Search over biaxial strain in the (0001) plane for a target density of GeSn (P3m1)

Target: a density of 5.69 g/cm³ for GeSn (P3m1), within 0.02 g/cm³. Parameter: biaxial strain in the (0001) plane. Method: PBEsol in GPAW 26.7.0. Runs are limited to -2.4, -1.2, 0, +1.2 and +2.4 %.

The search starts at 0 %, with a result of 5.56 g/cm³. Given that the present value is too low and that stretching a crystal usually lowers its density, the appropriate next setting is -2.4 %. It gives 5.75 g/cm³. A straight line through the last two points meets the target at about -1.6 %, so the next run is at -1.2 %, the nearest available setting. It gives 5.65 g/cm³. No setting satisfies the tolerance. The neighbouring settings -2.4 % and -1.2 % bracket the target of 5.69 g/cm³, and of these -1.2 % comes closest, with 5.65 g/cm³. Interpolating linearly between them places 5.69 g/cm³ at about -1.7 %.

All runs are summarised below in the order of execution.

```
strain (%)	density (g/cm³)
0	5.56
-2.4	5.75
-1.2	5.65
```